The task was to find which of 8 crystals of space group R32 had a minimum direct gap of 2.589 eV, within 0.090 eV. The minimum direct gap was calculated with r2SCAN+D3(BJ)-ATM in the unnamed plane-wave code for one candidate at a time.

The table below gives the volume per atom for each candidate, taken from calculations made earlier.

| candidate | volume per atom (Å³) |
|---|---|
| LaLuAl2O6 | 10.381 |
| GaInO3 | 11.084 |
| BaZrAl2O6 | 10.769 |
| LaAl2BiO6 | 10.765 |
| BaTiAl2O6 | 10.689 |
| GaInS3 | 19.998 |
| BaHfAl2O6 | 10.736 |
| LaScAl2O6 | 10.199 |

Earlier results for crystals of space group R32 showed that those with a larger volume per atom mostly had a smaller minimum direct gap, and this guided the choice of candidates.

We started with LaAl2BiO6, which gave 3.351 eV. Since the value was too high, the next candidate had a larger volume per atom. This was GaInO3, with a volume per atom of 11.084 Å³, and it gave 2.579 eV. With this result close enough to 2.589 eV, the search among the crystals was complete.